This section finds, by PBEsol calculations in VASP, the biaxial strain in the (0001) plane at which the volume per atom of GaIn3Sb2P2 (R3m) comes within 0.1 Å³ of 29.8 Å³. Calculations are available only at 0, +1.2, +2.4 and +3.6 %.

At 0 %, the calculation yields 28.3 Å³. It is known that stretching a crystal usually gives it more volume. As the value so far is too low, the search continued with +2.4 %. The result was 29.3 Å³. A straight line through the last two results puts the target near +3.6 %. At +3.6 %, the nearest setting available, the value is 29.8 Å³. This satisfies the tolerance for the target value 29.8 Å³, and the search ends after three runs.